We look for a crystal among 12 crystals of space group R3 with a minimum direct gap of 5.5 eV, to within 0.2 eV. Each run covers one candidate, with HSE06 in VASP. Structures come from an earlier relaxation with r2SCAN. The mean atomic mass is available for all candidates:

| candidate | mean atomic mass (u) |
|---|---|
| LiTa2AgSe6 | 95.1 |
| Li2HfTeO6 | 41.6 |
| Li2ZrTeO6 | 32.9 |
| Ga2InN3 | 49.4 |
| Sc2AlInO6 | 32.8 |
| Hf2InCuO6 | 63.1 |
| Lu2YScO6 | 58.0 |
| AlGa5N6 | 38.3 |
| ScAl2GaSe6 | 64.2 |
| Li2SnTeO6 | 35.6 |
| Li2TiTeO6 | 28.5 |
| Cd2SiGeO6 | 42.2 |

For crystals of space group R3, earlier results link a higher mean atomic mass mostly to a smaller minimum direct gap. The next candidate is chosen accordingly.

The first calculation, for Hf2InCuO6, gives 3.0 eV. Below target. The next candidate, Sc2AlInO6, has a lower mean atomic mass of 32.8 u and gives 5.6 eV. This crystal fits the target within tolerance, so the search stops here.